The aim is a transverse strain of -0.184 % for BaSrTi2O6 (P4/mmm), within 0.030 %, by changing the strain along [001] under uniaxial stress. Each setting was calculated with rigid-ion Morse, using LAMMPS 22 Jul 2025. One thing to be aware of is that the setting cannot be varied freely. Runs are possible at -1, -0.5, +0.5 and +1 % and at no other values.

Starting at -1 %, the value is 0.353 %. The current result is too high, and a crystal that is stretched in one direction usually shrinks across it. Putting those two together, the next setting to try was +0.5 %. It gave -0.172 %. This result is within the tolerance, which ends the search.